The question was which of 11 films that contain tantalum came to a density of states near the Fermi level of 0.791 states/eV per atom, within 0.030 states/eV per atom. Candidates were calculated one after the other with PBE in VASP. Known from previous calculations, the mean nearest-neighbour distance of the candidates was as follows.

```
candidate         crystal structure                   film  mean nearest-neighbour distance (Å)
TaNb3(110)                    Fm-3m                  7.0 Å                                2.811
TaB(001)                  rock salt                  9.2 Å                                2.250
Ta2VN3(11-20)                     –  9 Å, V at the surface                                2.118
TaC(001)                  rock salt                 11.2 Å                                2.187
TaWO4(010)                     Cmmm                  3.6 Å                                1.984
TaW(010)                       Cmmm                  6.9 Å                                2.761
Ta3V2N5(10-10)                    –  8 Å, V at the surface                                2.049
ScTaRu2Si2(100)              Pmn2_1                  6.0 Å                                2.473
Ta2Mo(001)                     Fmmm                 20.4 Å                                2.716
Ta2Nb2CN3(11-20)               P3m1                  7.5 Å                                2.138
Ta2NbC3(001)                   Immm                  9.5 Å                                2.175
```

The next candidate was chosen using earlier results for films that contain tantalum, in which a larger mean nearest-neighbour distance mostly came with a higher density of states near the Fermi level.

Started with Ta3V2N5(10-10), which gave 0.449 states/eV per atom.

To bring the value up toward the target, a larger mean nearest-neighbour distance was tried: ScTaRu2Si2(100), at 2.473 Å, which gave 0.698 states/eV per atom.

Linear estimate from the last two results: target at a mean nearest-neighbour distance of about 2.631 Å. Closest remaining candidate was Ta2Mo(001) (2.716 Å). Result: 0.965 states/eV per atom.

The search ended without a match. The results so far and the rule guiding the search indicated that the wanted crystal should have a mean nearest-neighbour distance between 2.473 Å and 2.716 Å, but none of the untried candidates fell in that range. The closest result was that of ScTaRu2Si2(100), at 0.698 states/eV per atom.